# Searching silver-doped crystals for a chosen substitution energy

Here the goal is a substitution energy of 2.92 eV, to within 0.10 eV, and the candidates are 12 silver-doped crystals. Using PBE in GPAW 26.7.0, we calculate them one at a time.

The table below collects the distance to the site's neighbours of each candidate, taken from earlier calculations.

```
candidate  crystal structure                                                             defect  mean distance to neighbours (Å)
KMgAs                   Pmmn  Ag-doped, −3% biaxial strain in the (100) plane, cell of 24 atoms                           2.7816
ZnCdSeS                 Pmm2                                         Ag-doped, cell of 32 atoms                           2.5762
LiGa2Ru              Heusler                                         Ag-doped, cell of 32 atoms                           2.7298
CoSi2               fluorite                                         Ag-doped, cell of 24 atoms                           2.5306
HfTiSi2               Pmc2_1                                         Ag-doped, cell of 32 atoms                           2.7824
CaPdBr6                  R-3                                         Ag-doped, cell of 32 atoms                           2.6447
GeO2                P4_2/mnm  Ag-doped, −2% biaxial strain in the (001) plane, cell of 24 atoms                           2.0265
SnSe               rock salt                                         Ag-doped, cell of 32 atoms                           2.9594
CuInS2                 I-42d                                         Ag-doped, cell of 32 atoms                           2.5315
Mg3ZnO4                Pm-3m                                         Ag-doped, cell of 32 atoms                           2.2779
LiBC                P6_3/mmc                                         Ag-doped, cell of 54 atoms                           2.4826
SnPb5Se6                P2/m                                         Ag-doped, cell of 24 atoms                           2.9475
```

Previous results give us a rule of thumb for silver-doped crystals. When their distance to the site's neighbours is larger, their substitution energy is mostly lower, and this guides the choice.

Ag-doped ZnCdSeS goes first, and its substitution energy comes out at 1.72 eV. Since the value falls short, we look for a smaller distance to the site's neighbours and choose Ag-doped LiBC, with 2.4826 Å. Its result is 2.93 eV. With this result, the search is over: this is the crystal we wanted, found after two runs.